**The biaxial strain in the (100) plane that gives ZnCu2GeS4 (Ama2) a chosen density**

For ZnCu2GeS4 (Ama2), the density depends on biaxial strain in the (100) plane. The aim is a value of 4.455 g/cm³, within 0.006 g/cm³. The calculations are done with PBEsol in VASP 6.6.1. The settings at which a calculation may be performed are restricted to -1.5, -0.75, 0, +0.75 and +1.5 %.

At 0 %, the first run yields 4.412 g/cm³. So far the result was too low. It is known that stretching a crystal usually lowers its density. That pointed to -1.5 % as the next setting. The run gave 4.471 g/cm³. The last two runs give a straight line. That line hits the target at roughly -1.09 %. So the next run is at -0.75 %. It yields 4.441 g/cm³. Result: no setting fits. The neighbours -1.5 % and -0.75 % straddle the target of 4.455 g/cm³. Both miss it by more than the tolerance. The closer value is 4.441 g/cm³, for -0.75 %. A straight line between the two results reaches the target at about -1.10 %.